### Finding the biaxial strain in the (0001) plane that gives Al3As2P (P3m1) the desired volume per atom

At which biaxial strain in the (0001) plane does the volume per atom of Al3As2P (P3m1) come to 22.48 Å³, within 0.03 Å³? The question was answered with r2SCAN calculations carried out in GPAW. Runs are available at 0, +0.5, +1 and +1.5 % and at no other settings, which means the setting in question can only be one of these.

A first calculation at +0.5 % yields 22.29 Å³. It is known that stretching a crystal usually gives it more volume. With the current value too low, this pointed the search toward +1 %, and the run there gave 22.46 Å³. This satisfies the tolerance, and the search is complete.